## Which of the crystals that contain gallium has the wanted longitudinal speed of sound

A longitudinal speed of sound of 3.35 km/s, within 0.10 km/s, is sought among 13 crystals that contain gallium. The longitudinal speed of sound of each candidate is obtained separately from a PET-OMat-S calculation in UPET.

The mean atomic mass of every candidate is already known and is listed below.

| candidate | structure | mean atomic mass (u) |
|---|---|---|
| Li2AlGaTe4 | I-4 | 78 |
| AlGaInSb3 | P3m1 | 96 |
| Ga3P2N | P3m1 | 48 |
| GaAs | NiAs type | 72 |
| Al4GaInAs6 | C222 | 62 |
| Al4GaSb2As3 | R3m | 65 |
| Hf3Zn2Ga3Co | P-6 | 104 |
| Ti2GaRh | Pmmm | 67 |
| AlGa4InSb6 | Cm | 96 |
| Al3Ga2As2P3 | R3m | 46 |
| La2GaIn | P4/mmm | 116 |
| AgGaS2 | I-42d | 60 |
| Al2Ga3BiAs4 | R3m | 77 |

Among crystals that contain gallium, a higher mean atomic mass has generally gone together with a lower longitudinal speed of sound in earlier results, which helps to decide which candidate to try.

The calculation for AlGaInSb3, the first candidate, yields a longitudinal speed of sound of 3.80 km/s.

To bring the result down, a crystal with a higher mean atomic mass is needed, and Hf3Zn2Ga3Co, with a mean atomic mass of 104 u, gives 3.93 km/s.

The result for Hf3Zn2Ga3Co moved away from the target, against the rule of thumb, so the mean atomic mass is clearly not all that counts. The search continues nonetheless. As the result is too high, the search moves to a higher mean atomic mass and takes La2GaIn (116 u), which comes out at 3.36 km/s.

The result lies within the allowed deviation from the target, and this crystal ends the search.